Task: among 12 crystals that contain aluminium, identify one whose Debye temperature is 472.6 K to within 10.0 K. The Debye temperature is obtained with PET-OMat-S calculations in UPET, one crystal at a time.

The candidates and their volumes per atom, as found in earlier calculations, are given in the table.

| candidate | structure | volume per atom (Å³) |
|---|---|---|
| Al5Ni2PtRu2 | P4/mmm | 13.24 |
| AlGa2In3Te6 | Cm | 28.74 |
| Al5CoNiPt2Ru | Amm2 | 13.34 |
| AlFe2Co4Ge | P4/nmm | 11.67 |
| LiAlTe2 | I-42d | 30.66 |
| Al3GaCo4 | Im-3m | 11.67 |
| Al3CoNi | R3m | 13.61 |
| MgAlInO4 | R3m | 11.53 |
| AlNi4Ge3 | Im-3m | 12.66 |
| Al4GaSb2As3 | R3m | 26.09 |
| AlIn3Bi2As2 | Cm | 32.85 |
| AlGa3InAs5 | R3m | 24.90 |

Earlier results for crystals that contain aluminium show that those with a larger volume per atom mostly have a lower Debye temperature. This guides the choice.

1. The first candidate is Al3CoNi. Its Debye temperature comes out at 454.4 K.
2. Below target, so the next candidate has a smaller volume per atom. This is AlNi4Ge3, at 12.66 Å³, giving 224.2 K.
3. For AlNi4Ge3 the value moved the wrong way, so the volume per atom is clearly not the only factor. The search carries on. Since the value falls short of the target, we choose a smaller volume per atom: MgAlInO4 (11.53 Å³), which gives 555.6 K.
4. Too high. We therefore take AlFe2Co4Ge, whose volume per atom is larger (11.67 Å³), and obtain 471.0 K.

That matches the target within the tolerance, and the search is complete after four runs.